The question here is at which biaxial strain in the (001) plane the density of AlInAs2 (P-4m2) reaches 4.75 g/cm³, within 0.01 g/cm³. Calculations with PET-MAD-S 1.6 in UPET 0.3.1 answer it. Since the calculations can only be done at -1, 0, +1 and +2 %, the question really comes down to which of these settings gets closest.

A first run at +2 % gives 4.66 g/cm³. The current result is too low, and stretching a crystal usually lowers its density. Putting those two together, the next setting to try was +1 %. It gave 4.70 g/cm³.

The last two points, joined by a straight line, hit the target at about -0.2 %. The nearest setting to that is 0 %, which comes out at 4.75 g/cm³. This result is within the tolerance, which ends the search.

If it helps, this table lists each run from the first to the last.

| strain (%) | density (g/cm³) |
|---|---|
| 2 | 4.66 |
| 1 | 4.70 |
| 0 | 4.75 |